# Looking for the right formation energy among crystals of space group Pmmn

There are 10 crystals of space group Pmmn to choose from, and the target is a formation energy of -2.1109 eV/atom, within 0.1000 eV/atom. Each candidate gets its own PBEsol calculation in the unnamed plane-wave code.

The table below lists the mean nearest-neighbour distance of each candidate, taken from earlier calculations.

```
candidate  mean nearest-neighbour distance (Å)
Cu3Sn                                     2.60
ZrHfO4                                    2.07
Hf2CN                                     2.26
InBi                                      3.11
AgAu                                      2.85
Ni3Sn                                     2.52
Li2VAlO4                                  1.87
BaSrCuO3                                  2.14
Ag2SiO3                                   1.83
ScZrN2                                    2.24
```

Among crystals of space group Pmmn, a larger mean nearest-neighbour distance has mostly gone together with a higher formation energy in earlier results, and that pattern guides the search.

The search starts with AgAu, which gives -0.0415 eV/atom.

Since the value is above the target, BaSrCuO3 follows, its mean nearest-neighbour distance of 2.14 Å being smaller. It returns -2.0976 eV/atom.

That matches the target of -2.1109 eV/atom, so this crystal is the one sought.